**The share of Ge replaced by Pb at which GeTe (R3m) reaches a desired lattice parameter a**

This search asks which share of Ge replaced by Pb gives GeTe (R3m) a lattice parameter a of 4.2416 Å, to within 0.0200 Å. Each step is an r2SCAN calculation in VASP. We can compute the crystal only at 0, 25, 50, 75 and 100 %.

Starting at 75 %, we get 4.5614 Å. That is too high, and one run does not show which way to go, so we try 25 %. It gives 4.2986 Å. Still short of the target, we push on to 0 %, which returns 4.1882 Å. The search ends without a match. Settings 0 % and 25 % sit next to each other and their results enclose the target of 4.2416 Å, but each falls outside the tolerance. The best available is 0 %, giving 4.1882 Å. Interpolating linearly between the two puts the target at roughly 12 %.